Films that contain cobalt: a search by maximum atomic spin moment

I look among 12 films that contain cobalt for one with a maximum atomic spin moment of 1.94 μB, within 0.04 μB. Each candidate is calculated separately with r2SCAN in VASP 6.6.1. For the structures themselves I relied on a prior relaxation with PBE. The table below lists the density of states near the Fermi level of each candidate, taken from earlier calculations.

```
candidate         crystal structure                     film  DOS within 0.2 eV of the Fermi level (states/eV per atom)
CoAuSe4(010)                 P2_1/c                   12.0 Å                                                       0.45
AlCoAg(11-20)                  P3m1                    5.6 Å                                                       0.41
FeCoNi2(110)                   Pmm2                    6.1 Å                                                       0.90
CoSe2(001)                     Pa-3                   11.7 Å                                                       0.24
CaCo2As2(101)                I4/mmm                    3.7 Å                                                       0.63
Co3Ir2(001)                    Immm                    6.5 Å                                                       1.21
CoNi3Pd2(010)                  Amm2                    7.5 Å                                                       1.07
ZrTiCoSi2(100)                I-4m2                    5.7 Å                                                       0.47
AlCo3Ni2Ir2(100)                  –  10 Å, Al at the surface                                                       0.92
Al2CoCuRu2(100)                Cmmm                    6.2 Å                                                       0.77
Al2CoPtRu2(110)                P4mm                    8.2 Å                                                       0.58
Al2CoRh(110)                 P4/mmm                    8.3 Å                                                       0.33
```

For films that contain cobalt, a higher density of states near the Fermi level has mostly gone with a larger maximum atomic spin moment in earlier results, and this guides my choice.

My first calculation is for AlCoAg(11-20), which gives 1.80 μB.

Since the value is too low, I move to ZrTiCoSi2(100), whose density of states near the Fermi level is higher at 0.47 states/eV per atom. The result is 1.31 μB.

With ZrTiCoSi2(100) I am further from the target than before, against the rule of thumb. Density of states near the Fermi level is not all that matters here, and I keep searching. Since the value is too low, I move to Al2CoCuRu2(100), whose density of states near the Fermi level is higher at 0.77 states/eV per atom. The result is 1.92 μB.

With this result I have found the crystal I was looking for.